To find the thickness of a film with (001) faces at which the electron affinity of Cs2Te (Pnma) comes to 0.925 eV within 0.020 eV, we ran PBEsol calculations in Quantum ESPRESSO 7.5. Runs were only possible at 5.7, 11.4, 17.1 and 22.8 Å.

We started at 22.8 Å, which gave 1.368 eV. After the first run at the end of the range gave too high a value, the only settings left were on one side of it. We ran 11.4 Å next. The result was 1.288 eV.

The change was in the right direction and not large enough, so the next run went further, to 5.7 Å, giving 0.925 eV. This was within the tolerance, so the search ended after three runs.

The following table lists the runs in the order in which they were done.

| thickness (Å) | electron affinity (eV) |
|---|---|
| 22.8 | 1.368 |
| 11.4 | 1.288 |
| 5.7 | 0.925 |